Target lattice parameter a of Co4Si3Ge (R3) and the share of Co replaced by Ni that yields it

We search for the share of Co replaced by Ni at which the lattice parameter a of Co4Si3Ge (R3) reaches 6.267 Å within 0.001 Å, using PBEsol calculations in Quantum ESPRESSO 7.5. The available settings are limited to 0, 6.25, 12.5 and 25 %.

We start at 0 % and obtain 6.249 Å. Since the first run starts from the edge of the range and gives too low a value, the search can only move one way. The run with 6.25 % follows and gives 6.251 Å. The value moves toward the target but does not reach it. We go further, to 25 %, and obtain 6.267 Å. This value is within the tolerance, which ends the search.